The aim here is to find at which biaxial strain in the (100) plane the volume per atom of TiNbSi4 (F222) comes to 14.703 Å³, within 0.020 Å³. I answer this with MACE-MPA-0 calculations in MACE 0.3.16. Calculations can be carried out only at the following settings: 0, +0.5, +1 and +1.5 %.

The initial calculation at 0 % resulted in 14.496 Å³. Given that stretching a crystal usually gives it more volume, and that the value so far was too low, the appropriate next setting was +0.5 %. At this setting I found 14.601 Å³. A linear estimate from the last two runs places the target near +0.99 %. I therefore ran at +1 %, the closest setting available, and obtained 14.707 Å³. The result agrees with the target within the tolerance, and the search was complete after three runs.